**Looking for the pressure that gives Al2PBr (R-3m) the wanted density**

Task: tune the pressure until Al2PBr (R-3m) has a density of 3.369 g/cm³, within 0.007 g/cm³. All runs are PBE in VASP 6.6.1. The available settings are limited to 0, 0.5, 1, 1.5 and 2 GPa, and the answer must be sought among these.

First run at 0 GPa: 3.298 g/cm³. 1 GPa is the next setting to try, since the current value is too low and pressure raises the density. It comes out at 3.366 g/cm³. That is within the tolerance, so the search stops here after two runs.